**Finding the biaxial strain in the (10-10) plane at which GaCuO2 (R-3m) reaches a given mean nearest-neighbour distance**

Problem: find the biaxial strain in the (10-10) plane for which the mean nearest-neighbour distance of GaCuO2 (R-3m) equals 1.8803 Å within a tolerance of 0.0010 Å. Calculations use HSE06 in the unnamed plane-wave code. Consider only -0.5, 0, +0.5 and +1 %, since runs at any other setting are not possible here.

At 0 %, the calculation yields 1.8884 Å. With the value too high, the next setting is chosen on the side indicated by the fact that stretching a crystal usually moves its atoms apart. This is −0.5 %, and the result is 1.8803 Å. This lies within the tolerance, and the search ends.